# Crystals of space group Cm and the search for a wanted transverse speed of sound

Which of 11 crystals of space group Cm has a transverse speed of sound of 4.35 km/s, within 0.09 km/s? We calculate the transverse speed of sound with PET-OMAD-S in UPET 0.3.1, one candidate at a time. We know the mean atomic mass of all candidates in advance, as the table below shows.

```json
[
  {"candidate": "LiGaSeS", "mean atomic mass (u)": 46.92},
  {"candidate": "Ca2AsP5", "mean atomic mass (u)": 38.74},
  {"candidate": "ScAl4InN6", "mean atomic mass (u)": 29.31},
  {"candidate": "Si11Sn", "mean atomic mass (u)": 35.64},
  {"candidate": "ZnCd3Se4", "mean atomic mass (u)": 89.81},
  {"candidate": "Al5GaInAs6P", "mean atomic mass (u)": 57.14},
  {"candidate": "Si9GeSnC", "mean atomic mass (u)": 38.01},
  {"candidate": "AlB2SbAsP", "mean atomic mass (u)": 46.04},
  {"candidate": "Zr2SiGe3N8", "mean atomic mass (u)": 38.61},
  {"candidate": "AlGa2InSb3As", "mean atomic mass (u)": 90.18},
  {"candidate": "Y3Sc4N7", "mean atomic mass (u)": 38.90}
]
```

The choice of the next candidate follows a trend seen in earlier results for crystals of space group Cm: a higher mean atomic mass mostly comes with a lower transverse speed of sound.

We take Ca2AsP5 first and obtain a transverse speed of sound of 2.63 km/s. Since the result falls short of the target, the next candidate has a lower mean atomic mass. We take ScAl4InN6 (29.31 u) and find 4.40 km/s. The crystal therefore satisfies the condition, and the search stops here.